This entry seeks, among 10 arsenic-doped crystals that contain silicon, one with a substitution energy of 0.647 eV, within 0.050 eV. The substitution energy is calculated for one candidate at a time with PBEsol in the unnamed plane-wave code. Earlier calculations give the change in volume per atom of each candidate, as listed below.

```
candidate,crystal structure,defect,change in volume (%)
ZrTiPd2Si4,Pm,"As-doped, cell of 32 atoms",0.6
HfCoNiSi2,I-4m2,"As-doped, cell of 25 atoms",0.7
MnCo2Si,Heusler,"As-doped, cell of 32 atoms",0.9
CoSi2,fluorite,"As-doped, cell of 24 atoms",4.5
NbPt2Si3,Pmc2_1,"As-doped, cell of 24 atoms",0.8
YSi3,I4/mmm,"As-doped, cell of 32 atoms",0.8
PtSi,Pnma,"As-doped, cell of 32 atoms",1.0
Ti3SiC2,P6_3/mmc,"As-doped, cell of 48 atoms",0.1
AlCo2Si2,P-3m1,"As-doped, cell of 45 atoms",0.6
Si,Ia-3,"As-doped, cell of 64 atoms",0.1
```

In earlier results for arsenic-doped crystals that contain silicon, crystals whose change in volume per atom is larger mostly had a higher substitution energy. The search follows this rule within the family. The first candidate is As-doped ZrTiPd2Si4, with a substitution energy of −0.028 eV. With the result too low, As-doped PtSi is chosen for its larger change in volume per atom of 1.0 %. It returns 1.296 eV. With the result too high, As-doped HfCoNiSi2 is chosen for its smaller change in volume per atom of 0.7 %. It returns 0.681 eV. That value meets the target of 0.647 eV, so this crystal is the one looked for.